### Mean nearest-neighbour distance of Sn2PbSe2S (P-3m1) as a function of thickness of a film with (10-10) faces

Target: a mean nearest-neighbour distance of 2.7328 Å ± 0.0070 Å for Sn2PbSe2S (P-3m1). Setting varied: thickness of a film with (10-10) faces. Method: PBEsol in GPAW. Runs are available only at 3.6, 7.3, 10.9 and 14.5 Å.

The search starts at 14.5 Å, where the value is 2.7827 Å. The first result, obtained at the outermost setting, exceeds the target. All remaining settings therefore lie in one direction, and the next run, with 10.9 Å, gives 2.7692 Å. The step helped but did not suffice. At 7.3 Å, further along, the result is 2.7353 Å. The value falls inside the tolerance, and the search ends here.